## Selecting from crystals of space group R3m by band gap

Among 10 crystals of space group R3m, one with a band gap of 4.53 eV is sought. The tolerance is 0.10 eV. Candidates are calculated one after another with mBJ in VASP. The structures used here come from an earlier relaxation with r2SCAN. The table below lists the known mean atomic mass of each candidate.

| candidate | mean atomic mass (u) |
|---|---|
| ZrSi4C5 | 26.4 |
| HgPbTeSe | 153.6 |
| Al5B2N7 | 18.2 |
| Mg2SeS | 39.9 |
| MgScGaO4 | 29.0 |
| Sc2AlIn2N5 | 41.7 |
| Al2Ga2Sb3As | 79.2 |
| Si4SnC5 | 29.1 |
| Ga3In2N5 | 50.9 |
| MgCdSe2 | 73.7 |

For crystals of space group R3m, earlier results link mean atomic mass and band gap. A higher value of one mostly comes with a lower value of the other. The choice of candidates follows this. A first calculation for Sc2AlIn2N5 yields a band gap of 1.96 eV. The result is too low. So the search turns to a lower mean atomic mass. The choice is Al5B2N7, at 18.2 u. Its result is 4.51 eV. This value is close enough to the target. No further crystal is checked.